To find the biaxial strain in the (0001) plane at which MoTeSe (P3m1) has a volume per atom of 21.59 Å³ (within 0.05 Å³), I ran PBE+D3(BJ) calculations in VASP 6.6.1. Only -1.5, -0.75, 0, +0.75 and +1.5 % are available as settings for the runs.

I started at +1.5 %, which gives 22.37 Å³. So far the value is too high. The next setting follows from the fact that stretching a crystal usually gives it more volume, which points to 0 %. Its result is 21.85 Å³.

A straight line through the last two runs reaches the target at about -0.75 %. The nearest available setting is -0.75 %, which gives 21.60 Å³. That meets the target within the tolerance, and the search ends there.